Volume per atom of MnFe2Ni3 (C2/m) as a function of strain along [100] under uniaxial stress

The volume per atom of MnFe2Ni3 (C2/m) depends on the strain along [100] under uniaxial stress. The setting at which it reaches 10.62 Å³, within 0.01 Å³, is located here by calculations with PBEsol in VASP. It should be understood that results can be obtained solely at -3, -2, -1 and 0 %.

The initial run is made at -2 %. It gives 10.56 Å³.

The value obtained so far is too low. Since stretching a crystal usually gives it more volume, the next run is made at 0 %, which gives 10.62 Å³.

The result is thus close enough to the target, and the search is complete after two runs.